Dependence of the density of Ga2InAs3 (I-4m2) on biaxial strain in the (001) plane

For Ga2InAs3 (I-4m2), the biaxial strain in the (001) plane was sought at which the density equalled 5.482 g/cm³ to within 0.010 g/cm³. The density was calculated with PBEsol using VASP. Runs were possible only at the following settings: -1.2, 0, +1.2 and +2.4 %.

The search began at 0 %, where the result was 5.418 g/cm³. The current value was too low, and because stretching a crystal usually lowers its density, the search turned to the side this implied. At −1.2 % the result was 5.487 g/cm³. The value was within the tolerance, so the search concluded after two runs. Interpolation between the runs indicated that exactly 5.482 g/cm³ would be reached at about −1.11 %.